The aim is to find, among 15 crystals of space group P3m1, one with a minimum direct gap of 4.038 eV, within 0.100 eV. We calculate the minimum direct gap for one candidate at a time with r2SCAN in GPAW. The structures used here come from an earlier relaxation with PBEsol. We already have the mean atomic mass for all candidates, as shown here:

| candidate | mean atomic mass (u) |
|---|---|
| ZnCd3Se2S2 | 78 |
| Si4PbC5 | 38 |
| Al5InAs6 | 58 |
| Al2GaAs3 | 58 |
| Mg3Se2S | 44 |
| Al5InSb6 | 82 |
| Al6AsP5 | 33 |
| Al5InP6 | 36 |
| CsHfTlF6 | 70 |
| YAl5N6 | 26 |
| Cd4TeSeS2 | 90 |
| Al4Ga2As5N | 53 |
| LuAlP2 | 66 |
| Al5InN6 | 28 |
| Al2GaBN4 | 24 |

In earlier results for crystals of space group P3m1, the ones with a higher mean atomic mass have mostly had a smaller minimum direct gap. We use this to pick the next candidate. We start with Si4PbC5, which gives 1.289 eV. That is too low, so next comes a crystal with a lower mean atomic mass: Al2GaBN4, at 24 u. It gives 4.034 eV. This is the crystal the search was after, found after two runs.